## On the choice of biaxial strain in the (0001) plane for a specified mean nearest-neighbour distance in GaN (wurtzite)

Calculations with PET-MAD-S 1.6+D3(BJ), carried out in UPET, are used to find the biaxial strain in the (0001) plane at which GaN (wurtzite) has a mean nearest-neighbour distance of 1.9501 Å, to within 0.0010 Å. At settings other than -1, -0.5, 0, +0.5 and +1 %, no runs could be done.

Starting at 0 %, one obtains 1.9398 Å.

It is known that stretching a crystal usually moves its atoms apart. With the current value too low, the search therefore moves to +1 %, where the result is 1.9507 Å. The deviation from the target is now within the tolerance, and the search is concluded.